### Ti2Ta2VC5 (R-3m): finding the biaxial strain in the (0001) plane that gives the wanted strain normal to the plane

Goal for Ti2Ta2VC5 (R-3m): find the biaxial strain in the (0001) plane that gives a strain normal to the plane of 0.9 %, to within 0.1 %. Runs are done in the unnamed code at the r2SCAN level. The available settings are -1.5, -0.75, +0.75 and +1.5 %, and no others can be run.

Starting at -0.75 %, the calculation gives 0.4 %.

Current value too low. As a crystal that is stretched in a plane usually gets thinner across it, -1.5 % is the setting to try now. It gives 0.9 %.

Close enough to 0.9 %. Stopped after two runs.